Finding the biaxial strain in the (001) plane that gives Ba2ZrTiO6 (Fm-3m) the wanted density

Let's find which biaxial strain in the (001) plane brings the density of Ba2ZrTiO6 (Fm-3m) to 5.81 g/cm³, within 0.02 g/cm³. The calculations use PBE in VASP. Runs exist for 0, +1.5, +3 and +4.5 %. Those are the only settings we can pick from.

Our first setting is 0 %, and it gives 6.05 g/cm³.
The value so far is too high. We know that stretching a crystal usually lowers its density, so the next setting should lie on the side that corrects this. That points to +1.5 %, which gives 5.92 g/cm³.
Using a straight line through the two latest runs, we'd expect the target at about +2.8 %. We run the nearest setting, +3 %, and get 5.80 g/cm³.
That meets the target of 5.81 g/cm³ within the tolerance. The search took three runs in total.